Which of 12 crystals that contain rhodium reaches a mean nearest-neighbour distance of 2.573 Å, within 0.004 Å? Candidates are calculated one after another with PBEsol in VASP 6.6.1. Known mean atomic mass for all candidates is listed below.

| candidate | structure | mean atomic mass (u) |
|---|---|---|
| CoRh2O4 | spinel | 47.0 |
| PdRh5 | P-3m1 | 103.5 |
| Al3NiRh2 | P-3m1 | 57.6 |
| Al2CuRh | Heusler | 55.1 |
| RhSbSe | P2_13 | 101.2 |
| YNi3Rh2 | P6/mmm | 78.5 |
| Co2NiRh3 | R32 | 80.9 |
| AlCuRh | Fmmm | 64.5 |
| CoRh | CsCl type | 80.9 |
| Eu2Rh4Si3As | Amm2 | 87.5 |
| CoRhRu2 | Pmm2 | 91.0 |
| MnCrCoRh | P4/nmm | 67.2 |

Among crystals that contain rhodium, a higher mean atomic mass has mostly gone with a larger mean nearest-neighbour distance in earlier results. The search uses this to choose candidates.

YNi3Rh2 is calculated first and gives 2.539 Å. Co2NiRh3 follows, chosen for its higher mean atomic mass of 80.9 u. Result: 2.555 Å. The value is too low. Eu2Rh4Si3As, whose mean atomic mass is higher at 87.5 u, gives 2.519 Å. Eu2Rh4Si3As shifted the value the wrong way. Mean atomic mass does not account for everything here. CoRhRu2 follows, chosen for its higher mean atomic mass of 91.0 u. Result: 2.571 Å. The target is met by CoRhRu2: 2.571 Å.